Tuning the density of Sr2Ca2As2O (Cmm2) by biaxial strain in the (100) plane

The aim is to find the biaxial strain in the (100) plane that brings the density of Sr2Ca2As2O (Cmm2) to 4.192 g/cm³, to within 0.010 g/cm³. Calculations use PBEsol in VASP. The available settings are -2, -1, 0, +1 and +2 %, and runs are limited to these.

We start at −1 % and obtain 4.128 g/cm³.

Next comes −2 %, chosen because stretching a crystal usually lowers its density and the value so far is too low. This run gives 4.187 g/cm³. The target of 4.192 g/cm³ is thus met within the tolerance after two runs.